Screening crystals of space group P-6m2 for a given longitudinal speed of sound

The goal is a crystal with a longitudinal speed of sound of 3.68 km/s. A deviation of up to 0.20 km/s is accepted. There are 10 crystals of space group P-6m2 to choose from. We calculate them one by one with PBEsol in the unnamed plane-wave code.

Earlier calculations give the mean nearest-neighbour distance of each candidate. The table lists these values.

```
candidate  mean nearest-neighbour distance (Å)
BaAlSi                                  2.8299
Pt3Ru3W2                                2.7024
TaAlMoC                                 2.2919
CrMo3C2N2                               2.1136
SrCdGe                                  2.8946
Ta3Nb2N5                                2.2126
Mo2AlC                                  2.3067
RbKBa6                                  4.3650
WMo2C3                                  2.1831
HfTaAlC                                 2.3747
```

Among crystals of space group P-6m2, earlier results link a larger mean nearest-neighbour distance to a lower longitudinal speed of sound in most cases. This guides the search.

For RbKBa6, the first candidate, the longitudinal speed of sound is 1.90 km/s. Since the result is too low, SrCdGe comes next. Its mean nearest-neighbour distance of 2.8946 Å is smaller. The calculation gives 3.76 km/s. SrCdGe gives 3.76 km/s, which meets the target of 3.68 km/s.